Finding the biaxial strain in its plane that gives AlGa5Se6 (single layer) a wanted film height

Question: what biaxial strain in its plane gives AlGa5Se6 (single layer) a film height of 4.756 Å, within 0.004 Å? Runs at several settings with PET-MAD-S 1.6+D3(BJ) in UPET answer it. Possible runs are restricted to the settings -1.5, -0.75, 0, +0.75 and +1.5 %.

Run 1 is at 0 %. It gives 4.776 Å. That is higher than wanted, but from one run the direction is unclear. A run at −0.75 % gives 4.798 Å. A straight line through the last two runs reaches the target at about +0.68 %. The nearest available setting is +0.75 %, which gives 4.754 Å. Since this lies within the tolerance, the setting is accepted and the search ends.